Screening films that contain aluminium by ionisation energy

Here 15 films that contain aluminium are searched for an ionisation energy of 5.69 eV, within 0.08 eV, with one candidate at a time calculated by SCAN in VASP 6.6.1. The structures used here had been relaxed beforehand with PBE. Listed below is the band gap of each candidate, taken from earlier calculations.

| candidate | crystal structure | film | band gap (eV) |
|---|---|---|---|
| Al2InAs3(010) | Imm2 | 18.7 Å | 1.1 |
| AlInSbAs(11-20) | R3m | 4.4 Å | 1.7 |
| AlB2N3(100) | I-4m2 | 8.2 Å | 1.9 |
| YSc3Al2In3N9(010) | – | 7 Å, Al at the surface | 1.0 |
| Al4GaP5(11-20) | R3m | 5.8 Å | 0.7 |
| Sc3AlN4(11-20) | R-3m | 6.3 Å | 1.5 |
| ScAlN2(11-20) | R-3m | 9.2 Å | 1.3 |
| Al2Ga3As3P2(11-20) | R3m | 4.0 Å | 2.1 |
| InAlSb2(11-20) | R3m | 9.1 Å | 1.0 |
| Al2SbAs(11-20) | R3m | 6.3 Å | 0.2 |
| Al2O3(0001) | R-3c | 4.4 Å | 3.9 |
| AlGa2As2P(010) | Imm2 | 4.0 Å | 2.0 |
| AlGaPN(11-20) | P3m1 | 7.0 Å | 1.8 |
| YAlO3(11-20) | R-3c | 10.6 Å | 4.5 |
| Al2PN(11-20) | P3m1 | 8.7 Å | 1.5 |

For films that contain aluminium, earlier results indicate that the ionisation energy is mostly higher where the band gap is larger. The search uses this as a guide.

The search starts with Al2InAs3(010), which gives 5.33 eV. That is too low, so a crystal with a larger band gap comes next: AlGaPN(11-20), whose band gap is 1.8 eV. It gives 5.47 eV. Since the result is too low, the next candidate has a larger band gap. This is Al2Ga3As3P2(11-20), at 2.1 eV, and it gives 5.71 eV. The target of 5.69 eV is met by Al2Ga3As3P2(11-20), which gives 5.71 eV.